Which of 11 crystals of three elements has a minimum direct gap of 1.172 eV, within 0.080 eV? The minimum direct gap is calculated with revPBE+D3(BJ) in CP2K, one candidate at a time.

The table below lists the candidates with their mean atomic mass, which is already known.

| candidate | structure | mean atomic mass (u) |
|---|---|---|
| AlIn2As3 | P3m1 | 80.2 |
| AlIn2N3 | P-3m1 | 49.8 |
| RbKO | P4/nmm | 46.9 |
| MgSiO3 | C2/m | 20.1 |
| In2AsP | P-4m2 | 83.9 |
| In2Ge2O7 | C2/m | 44.3 |
| BiTeCl | P6_3mc | 124.0 |
| Cd2TeSe | R3m | 107.8 |
| NaBiSe2 | R-3m | 97.5 |
| GaAlN2 | P4/mmm | 31.2 |
| GaB3P4 | P-43m | 28.3 |

We can be guided by a trend seen before in crystals of three elements: those with a higher mean atomic mass mostly have a smaller minimum direct gap.

For the first candidate, In2AsP, we obtain a minimum direct gap of 0.185 eV. The result is below the target. The next candidate should have a lower mean atomic mass, so we take AlIn2N3 (49.8 u) and obtain 1.147 eV. That matches the target of 1.172 eV, and the search is complete.